Using PET-OMAD-S in UPET, we calculate the transverse speed of sound of 16 crystals of four elements one at a time until one comes to 1.68 km/s, within 0.10 km/s.

As a guide, the following table lists the mean atomic mass of each candidate, which is known beforehand.

```
candidate    structure  mean atomic mass (u)
Sn2Pb2TeSe3     P4/mmm                   127
HfTi2SiC4         P3m1                    44
AlGa7As6N2          R3                    62
Si3Ge2PbC2        Cmm2                    58
Ti2NbCN2          Amm2                    38
AlGaIn4N6         P3m1                    53
Cs2NaInF6        Fm-3m                    52
AlGaIn2N4         P3m1                    48
AlIn3Sb2P2        Amm2                    85
Zn2CdHgS4         P3m1                    72
AlSb3As3P           Pm                    81
ZnHgSeS           P3m1                    94
Li2Al2TeSe3         C2                    54
Mg3Zn3TeS5        P3m1                    46
Pb8TeSeS6         R-3m                   129
ZrSi4GeN8        F-43m                    28
```

Earlier results for crystals of four elements show that those with a higher mean atomic mass mostly have a lower transverse speed of sound. This guides the choice of the next candidate. We start with Li2Al2TeSe3, whose transverse speed of sound comes out as 2.05 km/s. To bring the value down, we pick AlGa7As6N2, whose mean atomic mass of 62 u is higher. This yields 2.84 km/s. Here the rule of thumb fails, since AlGa7As6N2 moves the result away from the target. We bear in mind that the mean atomic mass is not all that counts and continue. To bring the value down, we pick ZnHgSeS, whose mean atomic mass of 94 u is higher. This yields 1.77 km/s. Since the result lies within the tolerance, this is the crystal sought and no further candidates need checking.